**Biaxial strain in the (0001) plane needed for a target mean nearest-neighbour distance of AlIn6As2P5 (R3m)**

This search varies the biaxial strain in the (0001) plane for AlIn6As2P5 (R3m). The target mean nearest-neighbour distance is 2.543 Å, within 0.002 Å. Each run is a calculation with PBEsol in Quantum ESPRESSO. Runs are possible only at -1.5, 0, +1.5 and +3 %.

The search starts at 0 %. The result is 2.527 Å.
The value so far is too low. Since stretching a crystal usually moves its atoms apart, the next setting is +3 %. It gives 2.544 Å.
The result is close enough to the target. No further run is needed.
An interpolation between runs gives about +2.82 % for exactly 2.543 Å.